Which of 11 crystals that contain hafnium has a formation energy of −2.88 eV/atom, within 0.09 eV/atom? This was determined by calculating the formation energy of one candidate at a time in the unnamed plane-wave code with r2SCAN+D3(BJ).

Values of mean atomic mass are known in advance for all candidates and are shown below.

```json
[
  {"candidate": "HfCdO3", "structure": "R-3", "mean atomic mass (u)": 67.78},
  {"candidate": "HfGeO4", "structure": "I4_1/amd", "mean atomic mass (u)": 52.52},
  {"candidate": "ZrHf2TiO8", "structure": "C222", "mean atomic mass (u)": 52.01},
  {"candidate": "Zr3HfO8", "structure": "P-4m2", "mean atomic mass (u)": 48.35},
  {"candidate": "ZrHf2Se4S2", "structure": "Cm", "mean atomic mass (u)": 92.02},
  {"candidate": "ZrHf2TiN2", "structure": "Amm2", "mean atomic mass (u)": 87.35},
  {"candidate": "Hf4PtSe8S2", "structure": "P3m1", "mean atomic mass (u)": 107.00},
  {"candidate": "ZrHfSiGeO8", "structure": "I-4", "mean atomic mass (u)": 41.54},
  {"candidate": "KHf2BiO6", "structure": "C2/m", "mean atomic mass (u)": 70.11},
  {"candidate": "HfPtSe3S", "structure": "P3m1", "mean atomic mass (u)": 107.09},
  {"candidate": "ZrHf2Se2S4", "structure": "Cm", "mean atomic mass (u)": 81.60}
]
```

Since earlier results for crystals that contain hafnium show that a higher formation energy is mostly found together with a higher mean atomic mass, the candidates were chosen accordingly. Starting with ZrHf2TiO8, a value of −3.64 eV/atom is found. To bring the result up, KHf2BiO6 was tried, having a higher mean atomic mass of 70.11 u. It gives −2.72 eV/atom. Taking the last two results as a straight line, the target corresponds to a mean atomic mass of roughly 66.96 u. HfCdO3 (67.78 u) is the nearest remaining candidate, and −2.78 eV/atom is obtained for it. This is too high, so a crystal with a lower mean atomic mass is taken next: HfGeO4, with a mean atomic mass of 52.52 u. It gives −2.84 eV/atom. The search therefore stops here, since this is the crystal that was sought.